Search over biaxial strain in the (0001) plane for a target minimum direct gap of GaInSe2 (R3m)

The target is a minimum direct gap of 0.803 eV for GaInSe2 (R3m), with a tolerance of 0.030 eV. The setting varied is biaxial strain in the (0001) plane, and each point is calculated with LDA in CP2K. The accessible settings are limited to -2.4, -1.6, -0.8 and 0 %.

Starting from 0 % gives 0.242 eV. Since the first run, at the extreme setting, came out too low, the search can only move in one direction. −0.8 % comes next and gives 0.421 eV.

The last two runs, joined by a straight line, point to about −2.51 %. At −2.4 %, the nearest setting available, the result is 0.798 eV. That matches the target of 0.803 eV within the tolerance, and the search stops here.

All runs described above are listed below in the order they were made.

```
strain (%)  minimum direct gap (eV)
0                             0.242
−0.8                          0.421
−2.4                          0.798
```